For CdF2 (fluorite), the question was which share of Cd replaced by Sr would bring the mean nearest-neighbour distance to 2.50 Å, within 0.01 Å. Runs with PBEsol in VASP were made to settle it. Only 0, 25, 50, 75 and 100 % were open to calculation, so the answer had to be chosen from among these values.

We began at 25 % and obtained 2.36 Å.

As the first value was too low and its trend unknown, a second run was made at 50 %, which gave 2.39 Å.

That step moved in the right direction but fell short, so we went on to 100 % and obtained 2.50 Å.

This fell within the tolerance, so the search was complete after three runs.